This search goes through 12 crystals that contain boron to find one with a formation energy of −0.3078 eV/atom, within 0.0300 eV/atom. The formation energy is calculated for one candidate at a time, using PET-MAD-S 1.6 in UPET.

Here is the volume per atom of each candidate, taken from earlier calculations.

| candidate | structure | volume per atom (Å³) |
|---|---|---|
| MgInB2C2 | Pmm2 | 11.590 |
| GaIn2B3N6 | Cm | 9.555 |
| AlGaBAs3 | P3m1 | 19.759 |
| In2BAsP2 | I-4m2 | 21.063 |
| TaV2B6 | R-3m | 8.230 |
| ScGa2B3N6 | Cm | 8.954 |
| YGa4BN6 | P3m1 | 11.498 |
| VB | rock salt | 9.796 |
| Al2InBSb4 | P3m1 | 27.878 |
| ThMoB4 | Cmmm | 11.197 |
| AlGaInBP4 | Pm | 19.129 |
| AlB3As2P2 | R3m | 14.539 |

For crystals that contain boron, earlier results suggest that the volume per atom and the formation energy tend to rise together: a larger volume per atom mostly means a higher formation energy. That guides which candidate to try. First up is ThMoB4, with a formation energy of −0.6591 eV/atom. Too low, so the next candidate should have a larger volume per atom. We take AlGaInBP4 (19.129 Å³) and get −0.3243 eV/atom. This crystal meets the target of −0.3078 eV/atom within the tolerance, and the search ends.